We seek, among 9 crystals of three elements, a crystal whose effective hole mass equals 0.148 mₑ to within 0.030 mₑ, calculating the effective hole mass of each candidate in turn with VASP using OFR2.

The table below lists the minimum direct gap of each candidate, taken from earlier calculations.

| candidate | minimum direct gap (eV) |
|---|---|
| CsNa2Bi (Heusler) | 0.44 |
| Ba5Se4S (Immm) | 2.17 |
| CsNa2P (Heusler) | 1.31 |
| CsNa2Sb (Heusler) | 1.25 |
| HfAlAu (half-Heusler) | 0.86 |
| Sr2CaSe3 (P-3m1) | 2.96 |
| Cd6SeS5 (P3m1) | 0.89 |
| Sr2CaO3 (P-3m1) | 3.57 |
| HfSiO4 (I4_1/amd) | 5.87 |

Among crystals of three elements, earlier results indicate that a larger minimum direct gap mostly goes together with a larger effective hole mass, which served as a guide in selecting the next candidate.

The first calculation, for CsNa2Sb, returns 0.275 mₑ. The value lies above the target, which points to a candidate whose minimum direct gap is smaller. For Cd6SeS5, with 0.89 eV, the result is 0.393 mₑ. Contrary to the guiding rule, the result for Cd6SeS5 lies further from the target, so factors other than the minimum direct gap also play a part. Because the last value is too high, CsNa2Bi is chosen next for its smaller minimum direct gap of 0.44 eV, yielding 0.137 mₑ. As this result meets the target within the tolerance, this crystal is the one being looked for, and the search was complete after three runs.